Which of the crystals of space group P-6m2 that contain nitrogen reaches a target density

Which of 8 crystals of space group P-6m2 that contain nitrogen has a density of 5.63 g/cm³, within 0.20 g/cm³? The density is calculated for one candidate at a time, with PBE in VASP.

For every candidate, the mean atomic mass is known in advance and given below.

```
candidate  mean atomic mass (u)
Zn2N                       48.3
Ho3N                      127.2
Sc2GaN2                    37.5
Mg2Ge2N                    41.6
B3N2                       12.1
B3N                        11.6
Zn2SnN                     65.9
HoMoN2                     72.2
```

Among crystals of space group P-6m2 that contain nitrogen, a higher mean atomic mass mostly goes with a higher density, according to earlier results. The search uses this to choose the next candidate.

We start with HoMoN2, which gives 7.15 g/cm³. This is too high, so a crystal with a lower mean atomic mass is tried next: Zn2N, whose mean atomic mass is 48.3 u. It gives 5.52 g/cm³. This crystal meets the target within the tolerance, which ends the search after two runs.